We want the biaxial strain in the (001) plane that brings the maximum zone-centre phonon frequency without LO shift of SnO (Pmn2_1) to 515.1 cm⁻¹, give or take 0.9 cm⁻¹. Calculations with r2SCAN+rVV10, run in VASP 6.6.1, are used to find it. Worth bearing in mind that runs are limited to -2, -1, 0, +1 and +2 %.

We begin at 0 %, which gives 519.0 cm⁻¹.

Too high so far. A second run at −1 % is needed to see which way to move. Result: 524.1 cm⁻¹.

By a linear estimate the target sits at about +0.8 %, so the next run is at the nearest available setting, +1 %. Result: 515.4 cm⁻¹.

Inside the tolerance, so no further runs are needed. Three runs in all.